The pressure of Zr (Pm-3m) versus the volume per atom, and where it meets the target

Here the goal is a pressure of 16.6 GPa for Zr (Pm-3m), within 1.0 GPa, and the setting to vary is volume per atom. All runs use PBEsol in the unnamed plane-wave code. The available runs are at 19.908, 20.679, 21.619, 22.559, 23.7 and 26.319 Å³, and computing at any other setting was not possible.

Starting at 21.619 Å³, the result is 7.2 GPa. The value so far is too low. Since a smaller volume means a higher pressure, the next setting to try is 19.908 Å³, which gave 17.1 GPa. Close enough: the result is within tolerance, and two runs were needed in total. Exactly 16.6 GPa would fall at about 19.994 Å³, interpolated between the runs.